For Hf2TiN3 (Immm), we vary the thickness of a film with (001) faces and calculate the density of states near the Fermi level with PBE in VASP until it meets 0.768 states/eV per atom, within 0.010 states/eV per atom. Our setup supports runs at 4.7, 9.4, 14.2 and 18.9 Å only.

The first run, at 18.9 Å, gives 0.505 states/eV per atom.

The first run uses a setting at the end of the available range and gives a value that is too low. Only settings on one side remain, so the next run uses 14.2 Å, which gives 0.534 states/eV per atom.

Continuing in the same direction, we run at 4.7 Å, which returns 0.765 states/eV per atom.

The result matches the target of 0.768 states/eV per atom within the tolerance, and the search stops after three runs.

The table below lists all runs described above in the order in which they were made.

```
thickness (Å),DOS within 0.2 eV of the Fermi level (states/eV per atom)
18.9,0.505
14.2,0.534
4.7,0.765
```